Task: find which of 15 crystals of space group P-3m1 had a longitudinal speed of sound of 4.859 km/s, within 0.200 km/s. The longitudinal speed of sound was calculated with PET-OMat-S in UPET, one candidate at a time.

Values of mean nearest-neighbour distance from earlier calculations, one per candidate:

```
candidate  mean nearest-neighbour distance (Å)
InCuSn2                                  2.781
Ca3SeS2                                  2.889
Zr7WN8                                   2.293
CoIr2Si6                                 2.381
TiTa5C6                                  2.225
La3ZnTl2                                 3.354
ZnNiGe2                                  2.446
Fe2Co3Pt                                 2.453
NbMnAs2                                  2.533
Ga3Ag2                                   2.673
ZrNbC2                                   2.293
BaSi2                                    2.741
Hf4Cr2CN                                 2.415
CrGeTe2                                  2.913
Ta2NbP3                                  2.527
```

The next candidate was chosen using earlier results for crystals of space group P-3m1, in which a larger mean nearest-neighbour distance mostly came with a lower longitudinal speed of sound. The search began with CrGeTe2. Result: 3.722 km/s. To bring the value up toward the target, a smaller mean nearest-neighbour distance was tried: Ga3Ag2, at 2.673 Å, which gave 3.244 km/s. The result for Ga3Ag2 moved away from the target, against the rule of thumb, so the mean nearest-neighbour distance was not all that counted. The search went on. Result too low. Moved to a smaller mean nearest-neighbour distance with CoIr2Si6 (2.381 Å): 5.492 km/s. Fitting a straight line to the last two results pointed to a mean nearest-neighbour distance of about 2.463 Å. Next was Fe2Co3Pt, with 2.453 Å, the nearest available. Result: 4.968 km/s. That matched the target of 4.859 km/s within the tolerance, and the search among crystals stopped here.